It is asked which of 10 crystals that contain tantalum has a density of states near the Fermi level of 0.697 states/eV per atom, within 0.020 states/eV per atom. The density of states near the Fermi level is calculated with LDA in VASP 6.6.1 for one candidate at a time. From earlier calculations, the mean nearest-neighbour distance is known for each of the candidates. The table below gives these values.

| candidate | mean nearest-neighbour distance (Å) |
|---|---|
| Ta3Al5W2 (P4/mmm) | 2.7521 |
| TaCuWMo3 (R3m) | 2.6482 |
| TiTa2NbC4 (Cmmm) | 2.1831 |
| Ta3WN4 (P-3m1) | 2.1898 |
| Ta3SiB2 (P-3m1) | 2.3012 |
| TaW2N3 (P-6m2) | 2.1809 |
| HfTaCN (P3m1) | 2.2396 |
| Ta5Mo3 (P4/mmm) | 2.7370 |
| TaWS4 (P-6m2) | 2.4192 |
| Ta2CuRu (I4/mmm) | 2.7291 |

The choice is guided by a trend seen in earlier results for crystals that contain tantalum: among them, a larger mean nearest-neighbour distance mostly goes with a higher density of states near the Fermi level.

1. A value of 0.404 states/eV per atom results for TaW2N3, the first candidate.
2. The value is too low. The next candidate is therefore TaCuWMo3, whose mean nearest-neighbour distance is larger, at 2.6482 Å, and for which 0.709 states/eV per atom is obtained.

The search is concluded with TaCuWMo3, whose value of 0.709 states/eV per atom satisfies the target of 0.697 states/eV per atom.